We want to find the share of Ca replaced by Sr at which Ca (fcc) attains a maximum zone-centre vibration frequency of 151.3 cm⁻¹, to within 3.0 cm⁻¹. This is done with a series of calculations using PET-OMAD-S in UPET. The settings available for the runs are limited to 0, 25, 50, 75 and 100 %.

We begin at 75 %, where the calculation yields 124.3 cm⁻¹. So far the value is below the target. To learn which way to go, we make a second run at 50 %, and it returns 139.6 cm⁻¹. The linear estimate based on the two most recent runs is about 31 %. Since 25 % is the nearest setting available, we calculate there and find 151.8 cm⁻¹. The result is close enough to the target value of 151.3 cm⁻¹ to fall within the tolerance, and the search is complete after three runs.